Calculations with GLLB-SC, run in GPAW 26.7.0, are used to find the pressure that gives Si (Cmcm) a band gap of 0.75 eV within 0.01 eV. The crystal structures had been relaxed beforehand with a different method, PBE. Runs can be carried out at the following settings only: 0, 2, 4, 6 and 8 GPa.

A first run is made at 0 GPa. It gives 0.99 eV. Since the first run was made at an extreme setting and returned a value that was too high, the search can continue in one direction only. The next run used 4 GPa and gave 0.85 eV. The last two runs, joined by a straight line, point to about 6.9 GPa. At 6 GPa, the nearest setting available, the result is 0.81 eV. A linear estimate through the two latest runs gives about 9.0 GPa. The run at the nearest setting, 8 GPa, yields 0.75 eV. This value meets the tolerance, and no further runs are needed.